At which pressure does the mean nearest-neighbour distance of SiC (zinc blende) come to 1.8800 Å, to within 0.0008 Å? We answer this question with r2SCAN calculations in VASP. Only the settings 0, 2, 4 and 6 GPa may be used for runs. Intermediate values are not accessible.

The calculation at 0 GPa, our starting point, gives 1.8859 Å. As the value found so far is too high and pressure usually brings the atoms closer together, the search continues with 4 GPa. The result at this setting is 1.8752 Å. A linear estimate from the last two results places the target near 2.2 GPa. We therefore run at 2 GPa, the nearest setting available, and obtain 1.8804 Å. This agrees with the target within the tolerance, and the search concludes.